Which of 13 crystals of space group I4/mmm that contain oxygen has a density of 7.30 g/cm³, within 0.20 g/cm³? The density is calculated with SevenNet-0 in SevenNet 0.13.0, one candidate at a time.

Each candidate's mean atomic mass is known in advance and listed below.

```
candidate      mean atomic mass (u)
Sr2VO4                         41.5
Ta2O5                          63.1
Na5In3O4                       43.6
Na2Li2I2O                      47.1
Sr2CrO4                        41.6
Sr2IrO4                        61.6
Bi2TeO2                       115.5
Nb2O5                          38.0
Ba4Zr2TiNbO12                  53.2
Sr4Hf3O10                      61.5
V2O5                           26.0
BaNb2PbO6                      62.6
Hf2TiN2O                       74.8
```

In earlier results for crystals of space group I4/mmm that contain oxygen, those with a higher mean atomic mass mostly have a higher density. The choice of candidate follows this trend.

Candidate one is Ba4Zr2TiNbO12, at 6.06 g/cm³.

The value falls short of the target, which points to a higher mean atomic mass. BaNb2PbO6, with 62.6 u, gives 7.38 g/cm³.

That matches the target of 7.30 g/cm³, so this is the crystal sought. The search ends after two runs.